Locating the share of Ga replaced by Al at which Ga2O3 (C2/m) attains a prescribed lattice parameter c

Calculations with MACE-MPA-0 in MACE 0.3.16 are used to determine the share of Ga replaced by Al at which Ga2O3 (C2/m) attains a lattice parameter c of 5.6783 Å, to within 0.0100 Å. Runs are possible at no settings other than 0, 25, 50, 75 and 100 %, so the question can be answered only to within the spacing of this set.

A first calculation at 0 % yields 5.8719 Å.
The search began at an end of the available settings, where the result proved too high. With every remaining option on the opposite side, the natural next step was 25 %, and it produced 5.8235 Å.
A linear estimate from the last two results places the target at about 100 %, so the next run is made at 100 %, the closest setting available, and gives 5.6732 Å.
The value is within the tolerance, so the search stops at this point.

Taken together, the runs form the sequence set out in the following table.

```
share replaced (%)	c (Å)
0	5.8719
25	5.8235
100	5.6732
```